At what share of La replaced by Lu does the formation energy of La2Zr2O7 (Fd-3m) come to -3.4273 eV/atom, within a tolerance of 0.0040 eV/atom? Calculations with SevenNet-l3i5 in SevenNet are used to find out. Calculations for this entry are available only at 0, 25, 50, 75 and 100 %.

The opening run is made at 0 % and comes out at -3.4696 eV/atom. The opening run sat at the end of the available range and fell short of the target. Only one direction is left to try, so 50 % follows, with a result of -3.4252 eV/atom.

This result lies within the tolerance, and the search ends. By interpolation, a setting of about 47.6 % would give exactly -3.4273 eV/atom.